The task was to find the biaxial strain in the (001) plane that brought the minimum direct gap of PbTiO3 (P4mm) to 2.02 eV, within 0.05 eV. Each run was a WC calculation done in ABINIT. All structures had been relaxed with PBEsol before we ran the calculations described here. We restricted ourselves to -2, -1, 0, +1 and +2 %, because no calculations could be carried out at any other setting.

We started at 0 % and got 2.23 eV.
That was too high. To learn which way the value changed, we ran a second calculation at +2 %, which gave 1.86 eV.
Using a linear estimate from the last two runs, we expected the target at about +1.1 %. The run at +1 %, the nearest available setting, gave 2.01 eV.
That was close enough, and the search ended here.